One candidate at a time, G0W0@PBE calculations in VASP 6.6.1 give the band gap of 12 crystals that contain carbon until one reaches 9.2 eV, within 0.3 eV. Geometries were taken from LDA relaxations done before these calculations.

Each candidate comes with a known mean atomic mass, as follows:

```
candidate,mean atomic mass (u)
TiSi3C4 (P3m1),23
Cs2PdC2 (P-3m1),79
CO2 (P4_12_12),15
TiGeC2 (P6_3mc),36
Sc2CS (R3m),33
SnC (wurtzite),65
SiC (wurtzite),20
Si3SnC4 (P-43m),31
K2PdC2 (P-3m1),42
Ga2CS (R3m),46
SiSn3C4 (P-43m),54
SnC (zinc blende),65
```

Among crystals that contain carbon, those with a higher mean atomic mass mostly have a smaller band gap, according to earlier results. The choice follows that.

The first candidate is Ga2CS. Its band gap comes out as 1.4 eV. The last result is below the target, so the search moves to a lower mean atomic mass. CO2 (P4_12_12), with 15 u, gives 9.8 eV. The last two points suggest, on a straight line, a mean atomic mass of about 17 u. With 20 u, SiC is the closest remaining choice, giving 3.1 eV. No match was found. Given the rule that guided the search and the values found so far, the mean atomic mass of the wanted crystal should fall between 15 u and 20 u. Every untried candidate lies outside that range. The nearest value came from CO2 (P4_12_12), at 9.8 eV.